Which of 8 crystals that contain zirconium reaches a formation energy of -0.977 eV/atom, within 0.090 eV/atom, is settled by calculation. With SevenNet-l3i5 in SevenNet, the candidates are treated one at a time. The table below gives the mean atomic mass of each candidate, which is known beforehand.

```
candidate    structure  mean atomic mass (u)
ZrHf3Si2Ge2         Pm                103.52
Ba3Zr2SnO9        Cmmm                 57.14
Zr2HfTiN2           Pm                 72.80
Zr10AlCd6Sn      P-31m                 96.24
ZrHfNb2MoN5       Imm2                 62.15
Zr3TiO8           C222                 37.46
Zr2Hf2C3N         R-3m                 73.68
ZrHfNiSi2        I-4m2                 76.92
```

For crystals that contain zirconium, previous results indicate that the mean atomic mass and the formation energy tend to rise together, those with a higher mean atomic mass mostly having a higher formation energy. We use this to pick candidates.

For Zr3TiO8, the first candidate, the calculation gives a formation energy of -3.244 eV/atom. This is too low, so the next candidate should have a higher mean atomic mass: ZrHfNiSi2, with a mean atomic mass of 76.92 u. It gives -0.541 eV/atom. A linear estimate from the last two results places the target near a mean atomic mass of 70.56 u. The closest candidate left is Zr2HfTiN2, with 72.80 u. It yields -1.268 eV/atom. Joining the last two results by a straight line, we expect the target at a mean atomic mass of about 74.45 u. Among those left, Zr2Hf2C3N (73.68 u) is nearest and gives -1.183 eV/atom. Taken as a whole, the search leads to a plain conclusion. According to both the results and the rule that steered the search, a crystal meeting the target of -0.977 eV/atom would need a mean atomic mass between 73.68 u and 76.92 u. None of the remaining candidates has a mean atomic mass in that range, so no further run followed the four runs already made. Of the crystals computed, Zr2Hf2C3N came closest, with -1.183 eV/atom.